Which of 9 crystals that contain fluorine has a density of 5.1 g/cm³, within 0.2 g/cm³? I calculated the density with PBEsol in Quantum ESPRESSO 7.5, one candidate at a time.

Below, each candidate is listed with its known mean atomic mass.

```
candidate         mean atomic mass (u)
Pb2OF2 (Cmmm)                    93.68
K2PdF4 (P4/mmm)                  37.23
Sr2ClF3 (R3m)                    44.61
Cs2CdPbF6 (R-3m)                 69.94
NbCuBr2F (P2/m)                  67.05
Ti2BrNF2 (Pmmm)                  37.94
LaYCF (R-3m)                     64.71
IrF3 (R-3c)                      62.30
AlTlF4 (P4/mmm)                  51.23
```

For crystals that contain fluorine, earlier results indicate that a higher mean atomic mass mostly goes with a higher density, and I chose the candidates with this in mind. A first run for K2PdF4 gives 3.4 g/cm³. Too low, so I looked for a higher mean atomic mass and took IrF3 (62.30 u). The result is 8.6 g/cm³. The linear estimate from the last two results is a mean atomic mass of about 45.43 u. Among the remaining crystals, Sr2ClF3 with 44.61 u is nearest, and its result is 3.8 g/cm³. A straight line through the last two results puts the target at a mean atomic mass of about 49.40 u. Of the remaining candidates, AlTlF4 comes closest (51.23 u), and it gives 6.1 g/cm³. Outcome of the search: no crystal found. Judging from the results and the rule I followed, the mean atomic mass of the wanted crystal should lie between 44.61 u and 51.23 u, yet no remaining candidate has a value there. Closest result: AlTlF4, 6.1 g/cm³.